This search goes through 12 crystals that contain gallium one at a time, calculating the band gap with LDA in GPAW, until one reaches 3.21 eV within 0.09 eV.

From earlier calculations, the candidates have the following mean nearest-neighbour distances:

```
candidate   structure  mean nearest-neighbour distance (Å)
AlGa3Sb4        P-43m                                 2.62
AlGaIn2S6       P-6m2                                 2.41
Li3Al2GaO6         Cm                                 1.78
GaN         NiAs type                                 2.12
Ga2InSb3        I-4m2                                 2.66
GaP          P6_3/mmc                                 2.25
GaBN2            P3m1                                 1.64
NaGaTe2         I-42d                                 2.70
GaB2As2P         P3m1                                 2.06
NbGa3          I4/mmm                                 2.65
GaAlN2           R-3m                                 2.04
Ga2AsP         Pmn2_1                                 2.37
```

Among earlier results for crystals that contain gallium, those with a larger mean nearest-neighbour distance mostly have a smaller band gap, which guides the choice here. The search starts with AlGa3Sb4, giving 0.40 eV. The value is too low, so the next candidate, GaBN2, has a smaller mean nearest-neighbour distance (1.64 Å). It yields 3.25 eV. This meets the target of 3.21 eV, so it is the crystal in question.